The aim was to find which of 11 crystals of space group Amm2 had a mean nearest-neighbour distance of 2.02 Å, within 0.02 Å. The mean nearest-neighbour distance was calculated with SevenNet-0 in SevenNet 0.13.0, one candidate at a time. The known values of mean atomic mass for the candidates were:

| candidate | mean atomic mass (u) |
|---|---|
| Ga4SbAsP2 | 67.19 |
| Zr2HfNbO8 | 48.49 |
| Si2GeSnO8 | 31.29 |
| Ti3Co2NiGe3 | 59.78 |
| Zr2TiPb3O9 | 66.39 |
| Si3Ge4Pb | 72.75 |
| ZrHfSO3 | 58.30 |
| In2Cu3Sn | 89.83 |
| BaSrPb2HF7 | 64.45 |
| Na2CuAuO4 | 46.31 |
| Sr2HfTiO6 | 49.76 |

Since earlier results for crystals of space group Amm2 had mostly paired a higher mean atomic mass with a larger mean nearest-neighbour distance, this relation was used to pick the next candidate.

1. The first candidate was Si2GeSnO8, with a mean nearest-neighbour distance of 1.84 Å.
2. This was too low, so a crystal with a higher mean atomic mass came next: Na2CuAuO4, with 46.31 u. It gave 2.01 Å.

Na2CuAuO4 gave 2.01 Å, which met the target of 2.02 Å, and the search ended after two runs.